Search over thickness of a hydrogen-capped film with (10-10) faces for a target ionisation energy of Ge (P6_3/mmc)

Target: ionisation energy of Ge (P6_3/mmc) equal to 4.457 eV (tolerance 0.030 eV). Varied: thickness of a hydrogen-capped film with (10-10) faces. Method: r2SCAN, GPAW. Calculations are available only at 3.5, 6.9, 10.4 and 13.9 Å.

The search starts at 13.9 Å, which gives 4.392 eV.

After the first run, at a boundary setting, the value fell short of the target. The search continues on the one remaining side with 10.4 Å, which yields 4.473 eV. This is within the tolerance, and the search ends.